Calculations with r2SCAN+D3(BJ)-ATM in the unnamed plane-wave code serve to find the biaxial strain in the (001) plane that brings the in-plane stress of Si2GeSnO8 (Pm) to -2.844 GPa, to within 0.600 GPa. Calculations are available only at -1.5, -0.75, +0.75 and +1.5 %, so the answer must be chosen from these settings.

A first calculation at -1.5 % yields -6.434 GPa. It is known that more stretching needs more tensile stress. The present value is too low, so the search moves to -0.75 % and obtains -3.181 GPa. With this result inside the tolerance, the search stops.